Task: find the strain along [001] under uniaxial stress at which the minimum direct gap of Sr2NbAlO6 (P4/mmm) reaches 2.967 eV, within 0.009 eV. Calculations with HSE12 in VASP 6.6.1 answer this. The crystal structures were relaxed beforehand with HSE06. Runs are possible only at -2, -1, 0, +1 and +2 %.

Run one: +2 %, giving 3.019 eV. Already at an end of the range, the first run gave a value that is too high. That leaves settings on one side only. Next is 0 %, which gives 2.922 eV. A straight line through the last two runs reaches the target near +0.9 %. The nearest available setting is +1 %, which gives 2.970 eV. Here the search ends, since the result is within the tolerance.